This section follows a search through 13 iron-doped crystals for a substitution energy of 1.725 eV, with a tolerance of 0.100 eV, where each candidate was calculated in turn with PBE in Quantum ESPRESSO 7.5.

The table below lists the distance to the site's neighbours of each candidate, as known from earlier calculations.

| candidate | crystal structure | defect | mean distance to neighbours (Å) |
|---|---|---|---|
| AlRh | CsCl type | Fe-doped, cell of 32 atoms | 2.537 |
| RuMo | WC type | Fe-doped, cell of 36 atoms | 2.731 |
| VB2 | P6/mmm | Fe-doped, cell of 24 atoms | 2.293 |
| BaPtSi | P2_13 | Fe-doped, cell of 24 atoms | 2.346 |
| SrTiO3 | cubic perovskite | Fe-doped, cell of 40 atoms | 1.952 |
| ZrMnO3 | R3c | Fe-doped, cell of 40 atoms | 2.171 |
| TiNbRu2 | Heusler | Fe-doped, cell of 32 atoms | 2.656 |
| CaMnBiAs | I4/mmm | Fe-doped, +3% biaxial strain in the (001) plane, cell of 40 atoms | 2.522 |
| LaCrO3 | R-3c | Fe-doped, cell of 30 atoms | 2.029 |
| HfTiH4 | R-3m | Fe-doped, cell of 24 atoms | 1.834 |
| LiMnCoO4 | Imma | Fe-doped, cell of 28 atoms | 1.911 |
| CoNiF4 | Cmmm | Fe-doped, cell of 24 atoms | 2.043 |
| Ta | bcc | Fe-doped, cell of 32 atoms | 2.775 |

The choice of candidates was guided by a trend seen earlier for iron-doped crystals: where the distance to the site's neighbours is larger, the substitution energy is mostly lower.

For Fe-doped ZrMnO3, the first candidate, the calculated substitution energy is 1.181 eV. The value is too low, which points to a crystal with a smaller distance to the site's neighbours, and Fe-doped CoNiF4, whose distance to the site's neighbours is 2.043 Å, yields −0.679 eV. The result for Fe-doped CoNiF4 moved away from the target, against the rule of thumb, so the distance to the site's neighbours is evidently not all that counts. The search goes on. Since the result lies below the target, the next candidate has a smaller distance to the site's neighbours. It is Fe-doped HfTiH4, at 1.834 Å, and it gives 2.264 eV. From a straight line through the last two results, the target should lie at a distance to the site's neighbours of about 1.872 Å. Among the remaining crystals, Fe-doped LiMnCoO4, at 1.911 Å, is closest and gives 1.778 eV. This is the crystal the search was looking for, so no further candidates were examined.